The question here is at which biaxial strain in the (0001) plane the minimum direct gap of SnS2 (CdI2 type) comes to 2.709 eV, to within 0.010 eV. Calculations with G0W0@PBE in ABINIT are used to find it. All structures had first been relaxed with PBE+D3(BJ), and the calculations were then done on those structures. The settings open to us are limited to -2.4, -1.2, 0, +1.2 and +2.4 %, so only these can be considered.

At -1.2 %, the first calculation yields 2.686 eV. The result falls short of the target, and we do not yet know which way to go. So we try 0 %, where the value is 2.589 eV. That step moved us away from the target. The next run is therefore at -2.4 %, on the other side, and gives 2.740 eV. Between -2.4 % and -1.2 % there is no further setting to try, and the target of 2.709 eV sits between their results without either one being close enough. We therefore report -1.2 %, whose result of 2.686 eV is the closer one. If the value changed linearly between the two, the target would be reached at about -1.7 %.